For ZnSiO3 (Cm), the mean nearest-neighbour distance depends on the biaxial strain in the (001) plane. The search seeks a mean nearest-neighbour distance of 1.752 Å, within 0.001 Å. The calculations use VASP with PBEsol. Runs can be made at -2, -1, 0, +1 and +2 % only.

The first run is made at 0 %. The result is 1.742 Å.

The result so far was too low. Since stretching a crystal usually moves its atoms apart, the next run used +2 %. It gave 1.752 Å. This is within the tolerance, and the search ended.